**Finding the biaxial strain in the (001) plane at which Ge7Sn (Cm) reaches the wanted density**

At which biaxial strain in the (001) plane does the density of Ge7Sn (Cm) come to 5.22 g/cm³, within 0.01 g/cm³? We answer this with GFN1-xTB calculations in tblite. Runs are possible only at -2, -1, 0, +1 and +2 %.

The first run, at +1 %, gives 5.12 g/cm³.

So far the result is too low, and stretching a crystal usually lowers its density. The search therefore moves to -1 %, giving 5.23 g/cm³. This is close enough to the target, and the search ends after two runs.